Calculations with PET-OMAD-S in UPET were run for OsO2 (rutile) to find the pressure giving a lattice parameter a of 4.39 Å, within 0.01 Å. Calculations were possible only at 0, 5, 10 and 15 GPa, so the search was restricted to these settings.

We started at 0 GPa, which gave 4.45 Å.

The value at that point was too high. Since pressure usually shortens the lattice parameters, the next run used 10 GPa, which gave 4.39 Å. This was close enough to the target, and we stopped the search at that point.